Which of 14 films that contain gallium has an ionisation energy of 5.8 eV, within 0.1 eV? The ionisation energy is calculated for one candidate at a time with PBE in CP2K. The structures used here come from an earlier relaxation with PBEsol. The band gap of each candidate is known from previous calculations:

```
candidate	crystal structure	film	band gap (eV)
GaCl2(001)	Pnna	9.5 Å	3.8
Ga2SbAs(11-20)	R3m	10.4 Å	0.6
YGaO3(001)	C2/m	18.1 Å	1.7
InGaZnO4(11-20)	R3m	5.0 Å	1.2
Al4GaSb2P3(11-20)	R3m	8.1 Å	0.9
Al2Ga3Sb5(11-20)	R3m	8.7 Å	0.6
AlGaO3(11-20)	R3c	7.3 Å	2.3
Ga5SbAs2P2(100)	I-4m2	8.0 Å	0.6
Al3Ga2Sb5(100)	C2	14.5 Å	0.4
Al2Ga3P4N(11-20)	R3m	7.5 Å	1.5
Sc2AlGaN4(110)	P4/mmm	4.3 Å	0.5
MgScGaO4(11-20)	R3m	6.6 Å	3.3
AlGa3O6(0001)	–	9 Å, Al at the surface	3.1
AlGaInP3(11-20)	P3m1	7.9 Å	1.4
```

Earlier results for films that contain gallium show that those with a larger band gap mostly have a higher ionisation energy. This guides the choice.

Run 1 is AlGaO3(11-20). Its ionisation energy is 7.0 eV. Since the value is above the target, a candidate with a smaller band gap follows: InGaZnO4(11-20), at 1.2 eV. Result: 5.8 eV. The target value 5.8 eV is met by this crystal, and the search stops.